This section determines the biaxial strain in the (001) plane at which the volume per atom of SrHfNbPbO6 (F-43m) reaches 13.14 Å³, within 0.01 Å³. The question is answered by calculations with PBEsol in VASP 6.6.1. Results can be obtained at -1.5, -1, -0.5 and 0 %, and at no other settings.

An initial calculation at 0 % yields 13.43 Å³.

It is known that stretching a crystal usually gives it more volume. As the value at this stage is too high, the search proceeds to -0.5 %, which gives 13.34 Å³.

A straight line fitted to the last two values meets the target at approximately -1.61 %. The run at -1.5 %, the setting closest to this estimate, returns 13.14 Å³.

With this result the target of 13.14 Å³ is met within the tolerance, and the search is complete.